Search among crystals of space group F-43m that contain copper for a wanted density of states near the Fermi level

The question was which of 9 crystals of space group F-43m that contain copper would give a density of states near the Fermi level of 1.66 states/eV per atom, with a tolerance of 0.02 states/eV per atom. Candidates were calculated one after the other with LDA in GPAW. We started from the mean nearest-neighbour distance of the candidates, which earlier calculations had already provided, as given below.

```
candidate,mean nearest-neighbour distance (Å)
NbAlCuPt,2.6576
TiAlCuPt,2.6139
TaAlCuPt,2.6578
TiNbCu4,2.5217
YCu4Pt,2.5625
InCoCuAu,2.6341
Li2CuSn,2.6543
ScAlCdCu,2.7556
MgCuPdSn,2.7236
```

The choice of the next candidate followed earlier results for crystals of space group F-43m that contain copper, in which a larger mean nearest-neighbour distance was mostly accompanied by a lower density of states near the Fermi level. We started with NbAlCuPt, which gave 0.59 states/eV per atom. The value fell short of the target, so the search turned to a crystal with a smaller mean nearest-neighbour distance, TiNbCu4 at 2.5217 Å. The result was 1.66 states/eV per atom. This was the crystal in question, found after two runs.